Using PBEsol in VASP, we searched among 10 crystals that contain cadmium for one whose band gap is 1.009 eV, allowing a deviation of 0.050 eV, and calculated the candidates one by one. For each of the candidates, the formation energy is available from previous calculations, as shown below.

```
candidate,formation energy (eV/atom)
Cd3SnTe4 (P4/mmm),-0.27
MgCdGe2As4 (I-4),-0.14
CdCo6Cu2Si3 (Cmmm),-0.28
Mg4Cd3Se3S4 (R3m),-1.00
CdCu2O3 (P3m1),-0.60
Cd3PbS4 (R3m),-0.52
Cd6BiAs3 (R-3m),0.14
Cd2HgF6 (C2/c),-1.92
Mg2Cd6TeSe4S3 (Cm),-0.72
Sr4CdHgGe2 (R-3m),-0.53
```

Within crystals that contain cadmium, earlier results show the formation energy and the band gap moving in opposite directions for the most part, with a higher formation energy mostly meaning a smaller band gap, and this informed the order of the search.

The first candidate was Sr4CdHgGe2, whose band gap came out as 0.000 eV. With the value below the target, we moved to Mg4Cd3Se3S4, whose formation energy of −1.00 eV/atom is lower, and found 1.203 eV. The last two results, joined by a straight line, suggest a formation energy of about −0.92 eV/atom. The nearest remaining candidate is Mg2Cd6TeSe4S3 (−0.72 eV/atom), for which we found 0.978 eV. This is the crystal that was sought, so the search ended here after three runs.